Among 14 crystals that contain caesium, one with a band gap of 1.5 eV is wanted. Results within 0.2 eV count as a match. The band gap comes from PBE0@PBE calculations in GPAW, done for one candidate after another. The atomic positions and cells were relaxed with PBEsol beforehand. Each candidate has a known mean atomic mass. These values are given below.

```
candidate      structure  mean atomic mass (u)
Cs2Te3            Cmc2_1                129.72
Cs2SnPbBr6          P4/m                107.12
Cs2SnF6            Fm-3m                 55.39
Cs2TaNbO6          Fm-3m                 63.57
CsSbF6               R-3                 46.08
Cs3KF4             Pm-3m                 64.23
Cs2Pd3S4            Fmmm                 79.26
Cs2Mg2I3Br2Cl         Pm                 89.04
Cs2AgSbF6          Fm-3m                 60.94
CsCdN3O6              R3                 34.85
CsRb3Pd2C4            Cm                 65.02
CsReN2F2            C2/c                 64.19
CsRbSn2Pb2O7          P3                 75.55
Cs2IBrO6              Cm                 56.86
```

The choice of candidate follows earlier results. For crystals that contain caesium, the band gap mostly falls as the mean atomic mass rises.

The first candidate is Cs2SnF6. Its band gap comes out as 8.9 eV. The value lies above the target. A crystal with a higher mean atomic mass is therefore next. This is Cs2Te3, at 129.72 u. The result is 1.5 eV. The target of 1.5 eV is met within the tolerance. The search over crystals took two runs.